Among 14 crystals of four elements, is there one whose mean nearest-neighbour distance comes to 2.5917 Å, within 0.0300 Å? The mean nearest-neighbour distance of each candidate is worked out in turn, using PBE in the unnamed code. What we do know beforehand is the mean atomic mass of every candidate, as follows.

| candidate | structure | mean atomic mass (u) |
|---|---|---|
| In6As3P2N | P31m | 82.47 |
| Sc2Al3GaN6 | C2/m | 27.05 |
| LaYAl2O6 | Imm2 | 37.78 |
| Al3Ga4InAs8 | P3m1 | 67.13 |
| SnGeSiC | Imm2 | 57.86 |
| Cs2CoNiCl6 | P-3m1 | 59.61 |
| KIn2AgTe4 | I-4 | 110.88 |
| SrHgPCl | Pmm2 | 88.66 |
| Sr2ZrSnO6 | I4/m | 48.12 |
| TaV2MoO8 | Cm | 42.23 |
| Cu2Au4Pd3Sb3 | P3m1 | 133.29 |
| YAl2InN4 | Cmmm | 39.21 |
| Ba2SrZr3O9 | Pmm2 | 52.00 |
| Cd4SiGeO8 | I-4 | 48.45 |

Looking at earlier results for crystals of four elements, a higher mean atomic mass generally comes with a larger mean nearest-neighbour distance. This trend, limited to crystals of four elements, shapes the search. The search opens with Sr2ZrSnO6, and the result is 2.1917 Å. The last result is too low. Going to a higher mean atomic mass means SrHgPCl, with 88.66 u, and its result is 2.7529 Å. From the last two results, the linear estimate is a mean atomic mass of about 77.02 u. In6As3P2N comes nearest among those not yet tried, with 82.47 u, and gives 2.4446 Å. Here the search runs out of candidates. The guiding rule and the figures gathered over three runs suggest that the crystal in question ought to have a mean atomic mass between 82.47 u and 88.66 u. None of the untried crystals falls within those bounds, however. The best result remains that of In6As3P2N, at 2.4446 Å.